We have 10 films with (10-10) faces that contain selenium. We look for one with a minimum direct gap of 1.130 eV, within 0.040 eV. Each candidate is calculated separately with PBEsol, using Quantum ESPRESSO 7.5.

Start with what is known. Earlier calculations give the following mean nearest-neighbour distances for the candidates.

| candidate | crystal structure | film | mean nearest-neighbour distance (Å) |
|---|---|---|---|
| Pb3Te2Se(10-10) | P-3m1 | 7.8 Å | 2.96 |
| ZnSe(10-10) | wurtzite | 10.3 Å | 2.39 |
| Cd3Te2Se(10-10) | – | 12 Å, Se at the surface | 2.69 |
| CdSe(10-10) | – | 11 Å, Se at the surface | 2.59 |
| Sn3Se2S(10-10) | P-3m1 | 7.2 Å | 2.71 |
| Cd3Se2S(10-10) | – | 11 Å, S at the surface | 2.53 |
| Pb6Te5Se(10-10) | P-3m1 | 7.8 Å | 2.99 |
| CdPbSe2(10-10) | P6_3mc | 11.0 Å | 2.69 |
| Zn2SeS(10-10) | P6_3mc | 10.1 Å | 2.30 |
| Cd3TeSe2(10-10) | – | 11 Å, Te at the surface | 2.64 |

What do earlier results tell us? For films with (10-10) faces that contain selenium, the minimum direct gap is mostly smaller when the mean nearest-neighbour distance is larger. We pick candidates with this in mind. The search begins with Sn3Se2S(10-10), which gives 0.756 eV. This is too low. So we pick a crystal with a smaller mean nearest-neighbour distance: Cd3Se2S(10-10), with 2.53 Å. It gives 1.204 eV. Fit a straight line to the last two results. The target then lies at a mean nearest-neighbour distance of roughly 2.56 Å. So we take CdSe(10-10), whose mean nearest-neighbour distance is 2.59 Å. It gives 1.107 eV. This crystal is the one we were looking for.